Locating the biaxial strain in the (001) plane at which Ta2NbAsO10 (Amm2) reaches a set band gap

The aim is to find the biaxial strain in the (001) plane at which Ta2NbAsO10 (Amm2) has a band gap of 2.924 eV, to within 0.010 eV. Calculations use PBEsol in SIESTA 5.4.2. Before these calculations, all structures were relaxed with a different method, PBE. We can run the calculation at -1.5, 0, +1.5 and +3 %, but not at any other setting.

Starting from +1.5 %, the calculation returns 2.658 eV. The first value is too low, and one point gives no direction. The run at 0 % returns 2.891 eV.

The change was in the right direction but too small. The next run, at -1.5 %, yields 2.945 eV. No setting meets the tolerance. The target of 2.924 eV lies between the results for -1.5 % and 0 %, which are neighbouring settings, but neither is close enough. The nearer one is -1.5 %, with 2.945 eV. A straight line between the two results reaches the target at about -0.9 %.

The table below lists all runs described above, in the order in which they were made.

```
strain (%)  band gap (eV)
1.5                 2.658
0                   2.891
-1.5                2.945
```